Finding the pressure that gives La2PdO4 (I4/mmm) the volume per atom we want

We now use UPET and PET-OMat-S to find out at what pressure the volume per atom of La2PdO4 (I4/mmm) comes to 14.240 Å³, allowing a tolerance of 0.040 Å³. We are limited to a fixed set of settings here, namely 0, 2, 4, 6 and 8 GPa, so no other values can be chosen.

At 0 GPa, the first run comes out at 15.105 Å³. So far the value is too high. Since pressure lowers the volume per atom, the next setting to try is 2 GPa, which gives 14.862 Å³. The last two runs define a straight line, which crosses the target near 7.1 GPa. The closest setting on offer is 8 GPa. It gives 14.242 Å³. The result is close enough to the target value of 14.240 Å³, so no further runs are needed.